Sought: the pressure that gives Al3In2P4N (R3m) a mean nearest-neighbour distance of 2.2486 Å ± 0.0020 Å. Method: LDA. Program: CP2K 2026.2. Calculations are available only at 0, 2, 4 and 6 GPa.

Run 1: 0 GPa, result 2.2639 Å. It is known that pressure usually brings the atoms closer together. As the value so far is too high, the search continued with 4 GPa. The result was 2.2361 Å. The straight line through the previous two results meets the target at roughly 2.2 GPa, so the next run is at 2 GPa, the closest setting available. It gives 2.2494 Å. This meets the target within the tolerance. No further runs were made.